**A screen of crystals of four elements for a given longitudinal speed of sound**

We look for a longitudinal speed of sound of 3.8 km/s, within 0.2 km/s, among 12 crystals of four elements. Each candidate is calculated separately. The method is MACE-MPA-0, the program MACE.

The table shows the mean nearest-neighbour distance for each candidate. These values come from earlier calculations.

| candidate | structure | mean nearest-neighbour distance (Å) |
|---|---|---|
| ScInCdO4 | R3m | 2.14 |
| Ti5Ni4Pt4Ge3 | Pm | 2.50 |
| Sc4PdPt3Sb4 | P-43m | 2.75 |
| ZrHfTi4N6 | Cm | 2.12 |
| ZrTi5CrN7 | I4mm | 2.07 |
| Ge2SnPbSe4 | P4/mmm | 2.96 |
| CdCoNiGe | P4mm | 2.53 |
| BaGe2PbO6 | P4/mmm | 2.13 |
| InBiC3N6 | R3c | 1.43 |
| TiNbCN | P3m1 | 2.20 |
| AlIn3P3N | P3m1 | 2.35 |
| Al3NiCuPt | P3m1 | 2.54 |

Earlier results for crystals of four elements show a pattern. Those with a larger mean nearest-neighbour distance mostly have a lower longitudinal speed of sound. We use this to choose the next candidate. The search begins with ZrHfTi4N6, which gives 7.6 km/s. The value is above the target. Next comes Ge2SnPbSe4, whose mean nearest-neighbour distance is larger at 2.96 Å. The result is 3.7 km/s. The result for Ge2SnPbSe4, 3.7 km/s, lies within the tolerance. We stop after two runs.